## Finding the pressure that gives TaAl3 (I4/mmm) a desired product of resistivity and mean free path

Suppose we need the product of resistivity and mean free path of TaAl3 (I4/mmm) to be 55.1 ×10⁻¹⁶ Ω m², within 0.3 ×10⁻¹⁶ Ω m². Calculations with PBEsol in VASP tell us which pressure achieves this. Calculations are available only at the following settings: 0, 4, 8 and 16 GPa.

A first calculation at 0 GPa yields 50.0 ×10⁻¹⁶ Ω m². The opening run was placed at the edge of the range of settings. Its result fell short of the target, which leaves only the settings on one side to explore. Moving to 8 GPa gives 53.1 ×10⁻¹⁶ Ω m². A linear estimate from the last two points puts the target near 13.2 GPa, so we run at 16 GPa, the closest setting, and obtain 55.2 ×10⁻¹⁶ Ω m². This is close enough to 55.1 ×10⁻¹⁶ Ω m² to end the search, which took three runs in total.